# Matching a target density in NbVW2S8 (Pmm2) through the biaxial strain in the (010) plane

The question is at which biaxial strain in the (010) plane the density of NbVW2S8 (Pmm2) reaches 6.195 g/cm³, within 0.020 g/cm³. I answered it with calculations using PBE+D3(BJ) in the unnamed code. Keep in mind that calculations could only be done for -1.6, -0.8, 0, +0.8 and +1.6 %.

At -1.6 %, the first calculation comes out at 6.235 g/cm³.

The value so far is too high. Since stretching a crystal usually lowers its density, the next setting to try is -0.8 %, which gave 6.149 g/cm³. No setting hits the target. The target of 6.195 g/cm³ lies between the results for -1.6 % and -0.8 %, two neighbouring settings, but neither is within tolerance. The closest is -1.6 % at 6.235 g/cm³, and a straight line between the two results reaches the target at about -1.23 %.